# CdSe (zinc blende): strain along [111] under uniaxial stress required for a target band gap

At what strain along [111] under uniaxial stress does the band gap of CdSe (zinc blende) come to 1.311 eV, within 0.005 eV? This is settled by calculations with GLLB-SC in GPAW 26.7.0. All structures used here had previously been relaxed with HSE06. Calculations are available only at 0, +0.75, +1.5 and +2.25 %.

The search starts at 0 %, which gives 1.371 eV. The value from the first run, made at an extreme setting, exceeds the target. With the search thus confined to one side, +1.5 % follows and gives 1.312 eV. The search thus ends after two runs, the target of 1.311 eV being met within the tolerance.